### Search for the biaxial strain in the (0001) plane at which GaAlN2 (P3m1) reaches a target strain normal to the plane

It is to be determined at which biaxial strain in the (0001) plane the strain normal to the plane of GaAlN2 (P3m1) reaches -0.86 %, within 0.09 %. This is answered by calculations with PET-OMat-S in UPET. Calculations can be performed only at -2, -1, +1 and +2 %.

A first calculation at +1 % yields -0.45 %. So far the result is too high. It is known that a crystal that is stretched in a plane usually gets thinner across it. The search is therefore moved to +2 %, and -0.91 % is obtained. With this result inside the tolerance, the search is complete after two runs.